**Searching crystals that contain nickel for a target maximum atomic spin moment**

Target: a maximum atomic spin moment of 2.74 μB ± 0.10 μB, sought among 11 crystals that contain nickel. Each candidate is a separate revPBE calculation in SIESTA. Before these calculations, all geometries had been optimised using PBEsol. Earlier calculations give the following values of density of states near the Fermi level for the candidates:

| candidate | DOS within 0.2 eV of the Fermi level (states/eV per atom) |
|---|---|
| Co3Ni3Pt (R3m) | 1.23 |
| MnFeNiPt (Pmmm) | 1.15 |
| VCo4Ni5 (P4/mmm) | 1.33 |
| Ni3Cu (I4/mmm) | 1.18 |
| MnNi2Sn (Heusler) | 0.60 |
| CoNiPt2 (Pmmm) | 1.11 |
| MnNiRhGe (F-43m) | 0.78 |
| VNi2Sn (Heusler) | 1.30 |
| Fe3CoNiPt (P4mm) | 0.88 |
| CoNiRu2 (R-3m) | 1.27 |
| Fe4Ni (C2/m) | 0.93 |

Earlier work on crystals that contain nickel suggests that their densities of states near the Fermi level and maximum atomic spin moments mostly move in opposite directions, a higher density of states near the Fermi level going with a smaller maximum atomic spin moment. That guided the selection here.

The search begins with MnNiRhGe, whose maximum atomic spin moment comes out at 3.64 μB. Too high. Moving to a higher density of states near the Fermi level, the search takes Fe3CoNiPt, at 0.88 states/eV per atom, which returns 2.80 μB. This crystal meets the target within the tolerance, and the search finished after two runs.